**Selecting a crystal by its formation energy from among crystals of space group Immm**

Calculations with SevenNet-l3i5 in SevenNet 0.13.0 are used to identify which of 11 crystals of space group Immm has a formation energy of -2.5053 eV/atom, to within 0.1000 eV/atom. They are done one candidate at a time.

Earlier calculations give the volume per atom for each candidate, as shown below.

```
candidate  volume per atom (Å³)
Hf2TiS6                  19.237
HfTi2N3                  10.360
ZrTi4N5                  10.160
Cu4Pt                    12.603
Zr2NbO6                  11.202
Hf3TiO8                  12.211
Sn3PbSeS3                26.121
Sr2CuO3                  14.902
Ti2SiGeO8                 9.784
Pt2Mo                    15.475
CoNi2Si6                 13.066
```

Since earlier results for crystals of space group Immm show that a larger volume per atom mostly comes with a higher formation energy, the candidates are chosen with this in mind.

For HfTi2N3, taken first, the result is -1.7626 eV/atom.

This is too high, so a crystal with a smaller volume per atom is chosen next: Ti2SiGeO8, with a volume per atom of 9.784 Å³. It gives -2.5405 eV/atom.

This agrees with the target of -2.5053 eV/atom within the tolerance, which identifies the crystal sought after two runs.